Using LDA in GPAW, we searched for the biaxial strain in the (0001) plane at which the band gap of HfAsI (P3m1) equalled 1.08 eV within 0.02 eV. The calculations started from structures that had been relaxed with PBE+D3(BJ). Runs could be carried out only at -2, -1, 0, +1 and +2 %, so the search was restricted to these settings.

Starting at −2 %, we found 0.95 eV. With the first run at the end of the available range and its result too low, every remaining candidate lay on one side. We took 0 % next and obtained 1.18 eV. From the last two runs, a linear estimate put the target at about −0.9 %. The nearest setting we could use was −1 %. It gave 1.07 eV. This fell within the tolerance, so the search was complete after three runs.